### Which of the films with (010) faces has the ionisation energy we want?

Which of 12 films with (010) faces has an ionisation energy of 7.218 eV, within 0.100 eV? Calculations with PBEsol in VASP 6.6.1, one candidate at a time, can find out.

Each candidate's band gap has been calculated before, and the values are listed below.

```
candidate        crystal structure                    film  band gap (eV)
HfGeO4(010)                 P2_1/m                   3.9 Å          4.483
Ba2TaBiO6(010)                C2/m                  12.1 Å          2.452
ZnCdSe2(010)                    Cm                   8.3 Å          1.733
Ga5As3P2(010)                   Cm                   7.9 Å          0.976
MgCd2HgSe4(010)                 Cm                   8.6 Å          1.395
Ge2SeS(010)                     Cm                   5.8 Å          0.525
Al2O3(010)                    Pbcn                   9.6 Å          2.514
TiO2(010)                     Pbca                  13.8 Å          2.297
GeSnTeSe(010)                   Cm                   8.4 Å          0.486
KCSN(010)                        –  13 Å, S at the surface          4.070
AlBN2(010)                      Cm                   6.7 Å          2.079
Al2In2PN3(010)                  Cm                   7.0 Å          1.064
```

Among films with (010) faces, a larger band gap has mostly gone together with a higher ionisation energy in earlier results, and that pattern guides the search.

1. First up is Ga5As3P2(010), with a result of 5.109 eV.
2. Since the value is below the target, KCSN(010) follows, its band gap of 4.070 eV being larger. It returns 5.963 eV.
3. Below the target, then. Next in line is HfGeO4(010), chosen for its larger band gap of 4.483 eV, and it gives 7.665 eV.

In the end, no crystal turned up. Between 4.070 eV and 4.483 eV is where the band gap of the sought crystal ought to fall, according to both the rule behind the search and the values obtained so far, but every candidate not yet tried lies outside that band. The best near miss was HfGeO4(010), at 7.665 eV.